Which of 8 crystals that contain carbon has a density of 13.44 g/cm³, within 0.40 g/cm³? I calculate the density candidate by candidate with PBEsol in VASP.

For every candidate I already have the mean atomic mass:

| candidate | mean atomic mass (u) |
|---|---|
| Al5C3N (P6_3/mmc) | 20.55 |
| Si4SnC (P2/c) | 40.51 |
| Ti2Nb2CN3 (I4/mmm) | 41.95 |
| WMoC (Pnc2) | 97.27 |
| Mo2C (Pnnm) | 67.97 |
| Nb2CN (Amm2) | 52.96 |
| TiTa2W2C5 (C2/m) | 83.75 |
| V2CN (P-3m1) | 31.98 |

Earlier results for crystals that contain carbon show that those with a higher mean atomic mass mostly have a higher density. I use this to guide the choice of the next candidate.

The first candidate is Mo2C, which gives 9.25 g/cm³. With the result below the target, I go to a higher mean atomic mass and calculate WMoC (97.27 u). It gives 13.16 g/cm³. This is the crystal sought. The search is complete.